The task is to find, among 12 crystals that contain chlorine, one whose band gap is 4.4 eV to within 0.2 eV. Each candidate is calculated separately with PBE in CP2K. These calculations use structures that had already been relaxed with r2SCAN. Each candidate's mean atomic mass is already available, as the table shows.

| candidate | mean atomic mass (u) |
|---|---|
| Pb4CCl4 (I4/mmm) | 109.2 |
| K3ScCl4F2 (I4/mmm) | 34.2 |
| Tl2SnCl6 (Fm-3m) | 82.2 |
| Li2ICl (P4/mmm) | 44.1 |
| Li8ICl7 (Fm-3m) | 26.9 |
| LiCl (rock salt) | 21.2 |
| CsTlCl3 (Fm-3m) | 88.7 |
| TlHgCl3 (cubic perovskite) | 102.3 |
| NaHgCl3 (cubic perovskite) | 66.0 |
| CsRb3Pt2Cl12 (P-4m2) | 66.9 |
| KHgCl3 (cubic perovskite) | 69.2 |
| CsRbPtCl6 (F-43m) | 69.6 |

The choice is guided by earlier results for crystals that contain chlorine, in which a higher mean atomic mass mostly comes with a smaller band gap.

The first candidate is KHgCl3, with a band gap of 0.0 eV. To bring the value up, we pick a crystal whose mean atomic mass is lower: LiCl, at 21.2 u. The result is 6.4 eV. The linear estimate from the last two results is a mean atomic mass of about 36.2 u. Of the crystals left, K3ScCl4F2, at 34.2 u, is nearest, and it gives 4.3 eV. This crystal meets the target of 4.4 eV within the tolerance, so it is the one we wanted.